This section shows how the pressure needed for a volume per atom of 52.81 Å³ in Cs3AuTe (P6_3/mmc) can be found by calculation. We accept a deviation of 0.90 Å³ and use PBEsol in VASP 6.6.1. The available settings are limited to 0, 1, 2 and 4 GPa, and the answer must be sought among these.

We begin at 0 GPa and obtain 60.57 Å³.

Our result is too high, and we use what is known to decide the next step. As pressure lowers the volume per atom, the appropriate setting is 1 GPa. With it we obtain 53.23 Å³.

This is within the tolerance of the target, so the search ends here after two runs.